**Finding the strain along [001] under uniaxial stress that gives Si3Ge3C (Cm) the wanted transverse strain**

At which strain along [001] under uniaxial stress does the transverse strain of Si3Ge3C (Cm) reach -0.55 %, within 0.05 %? I ran PBEsol calculations in GPAW 26.7.0 to find out. The settings we could run are -2, -1, +1 and +2 %. Nothing in between was computed.

At -1 % the result is 0.25 %. A crystal that is stretched in one direction usually shrinks across it. Given that the value is too high, +1 % is the sensible next setting, and it gives -0.28 %. The last two runs, joined by a straight line, hit the target at roughly +2.0 %. +2 % is the nearest setting I can use, and it gives -0.53 %. Good enough. The search ends here, after three runs in total.